Among 14 crystals that contain titanium, we look for one whose maximum zone-centre phonon frequency without LO shift equals 346 cm⁻¹ to within 20 cm⁻¹. The maximum zone-centre phonon frequency without LO shift is calculated with PET-OMat-S in UPET 0.3.1, one candidate after another.

From earlier calculations we already know the bulk modulus of each candidate, as listed in the following table.

| candidate | structure | bulk modulus (GPa) |
|---|---|---|
| TiAl4Mo | Amm2 | 118 |
| Hf2TiTaO8 | Pmmm | 218 |
| Ti2Al9W | P4/mmm | 108 |
| TiCr3N4 | Pm-3m | 253 |
| MgTiIn2N4 | P-6m2 | 137 |
| TiSi3C4 | P-4m2 | 189 |
| Ti3Co2NiSi3 | Amm2 | 174 |
| Ti2Nb3N5 | I4/mmm | 281 |
| Ti3Cu | Pm-3n | 115 |
| TiTaN2 | Imm2 | 298 |
| HfTi2NbO8 | C222 | 177 |
| Ti2WSiC4 | P3m1 | 180 |
| Ti2NiMo | P4/mmm | 157 |
| HfTi2CrN4 | Cmmm | 264 |

Since earlier results for crystals that contain titanium mostly pair a higher bulk modulus with a higher maximum zone-centre phonon frequency without LO shift, we can use the bulk modulus to steer the search among these candidates.

Beginning with TiCr3N4, we find a maximum zone-centre phonon frequency without LO shift of 524 cm⁻¹.

Since the result is too high, Ti2WSiC4 comes next. Its bulk modulus of 180 GPa is lower. The calculation gives 772 cm⁻¹.

Against the rule of thumb, the result for Ti2WSiC4 moved away from the target, so the bulk modulus alone does not settle the matter. We proceed with the next step. As the last result is too high, we pick Ti2Al9W, whose bulk modulus of 108 GPa is lower, and find 337 cm⁻¹.

That falls within the tolerance, so the search ends here with this crystal after three runs.